### Finding the biaxial strain in the (001) plane that gives CrGeTe2 (Pnnm) a wanted volume per atom

The task is to find the biaxial strain in the (001) plane at which the volume per atom of CrGeTe2 (Pnnm) reaches 25.91 Å³, within 0.03 Å³. We answer it with PBE calculations in GPAW 26.7.0. Here the available settings are -0.8, 0, +0.8 and +1.6 %, and results exist for no others.

At +0.8 %, the first run gives a value of 25.69 Å³.

The result up to now is too low. It is known that stretching a crystal usually gives it more volume, so the setting should be changed in that sense, and we therefore try +1.6 %, obtaining 25.91 Å³. With this result inside the tolerance, the search is finished.